Search over biaxial strain in the (001) plane for a set band gap of ZrO2 (Pca2_1)

The question is which biaxial strain in the (001) plane brings the band gap of ZrO2 (Pca2_1) to 3.832 eV, within 0.005 eV. Calculations with WC in GPAW 26.7.0 answer it. The structures were relaxed beforehand with PBEsol. Runs are possible only at -3, -2, -1 and 0 %.

The first run, at 0 %, gives 3.847 eV. The first setting lay at the edge of the range. The resulting value was too high. The search could only continue in one direction. It continued with -2 %. The value there is 3.817 eV. A straight line through the last two runs reaches the target near -1.0 %. The nearest available setting is -1 %. It gives 3.844 eV. The results for -2 % and -1 % straddle 3.832 eV. These settings are neighbours. Neither result is close enough. -1 % gives the nearest value, 3.844 eV. A straight line between the two results meets the target near -1.4 %.